We looked for a crystal among 13 films with (110) faces that contain oxygen whose minimum direct gap is 3.9 eV, within 0.1 eV, calculating one candidate at a time using PBEsol in VASP.

Previous calculations already provide the mean nearest-neighbour distance for all candidates. They are collected in the table.

```
candidate	crystal structure	film	mean nearest-neighbour distance (Å)
TaNO(110)	C2/m	3.7 Å	1.9071
Mg3Zn2O5(110)	I4/mmm	6.4 Å	2.1007
CaSO4(110)	F-43m	9.0 Å	1.5841
SnO2(110)	rutile	6.7 Å	2.0153
HfO2(110)	I4_1/amd	5.6 Å	1.9466
Ti2N2O(110)	Cmc2_1	10.3 Å	1.8219
BiVO4(110)	I4_1/amd	10.3 Å	1.8073
SiO2(110)	rutile	11.9 Å	1.7325
TiO2(110)	I4_1/amd	5.3 Å	1.8126
Li2GeO3(110)	Cmc2_1	14.3 Å	1.7921
LiInO2(110)	I4_1/amd	7.7 Å	2.0388
BaO2(110)	I4/mmm	13.3 Å	1.8651
HfSnO4(110)	I4_1md	9.6 Å	2.0089
```

Earlier results for films with (110) faces that contain oxygen show that those with a larger mean nearest-neighbour distance mostly have a smaller minimum direct gap. This guides the choice of the next candidate.

1. The first candidate is SnO2(110), whose minimum direct gap comes out at 1.2 eV.
2. The result lies below the target. We therefore moved to a smaller mean nearest-neighbour distance and tried CaSO4(110) (1.5841 Å), which gives 4.2 eV.
3. Too high, so we looked for a larger mean nearest-neighbour distance. The choice is Li2GeO3(110), whose mean nearest-neighbour distance is 1.7921 Å, and the result is 3.4 eV.
4. Since the value is too low, the next candidate should have a smaller mean nearest-neighbour distance. That is SiO2(110), at 1.7325 Å, and it yields 3.9 eV.

That matches the target of 3.9 eV, and the search ends with this crystal.